Calculations with PBEsol in the unnamed plane-wave code seek the pressure at which the density of Cd4Te2SeS (Pm) equals 5.838 g/cm³, within 0.020 g/cm³. Runs can be made at 0, 1, 2 and 4 GPa only.

The search starts at 0 GPa. This gives 5.620 g/cm³. The last result was too low. In general, pressure raises the density. This led to 2 GPa as the next setting, with a result of 5.844 g/cm³. The value is within the tolerance of the target, so the search stopped. An interpolation between the runs places exactly 5.838 g/cm³ at about 1.95 GPa.